Finding the biaxial strain in the (010) plane that gives Ba2TiSnO6 (Pmm2) a chosen mean nearest-neighbour distance

Here we search for the biaxial strain in the (010) plane that gives Ba2TiSnO6 (Pmm2) a mean nearest-neighbour distance of 2.159 Å, to within 0.001 Å. The calculations are done with PET-OMat-S, using UPET 0.3.1. Before we look for an answer, keep in mind that calculations can only be run at a fixed set of settings, namely -0.5, 0, +0.5 and +1 %.

We begin at 0 %. This first run gives 2.156 Å. Let us use what we know from physics. The current value is too low, and stretching a crystal usually moves its atoms apart. That points us toward +0.5 %, and the calculation gives 2.159 Å. Because this is within the tolerance, the search is finished after two runs.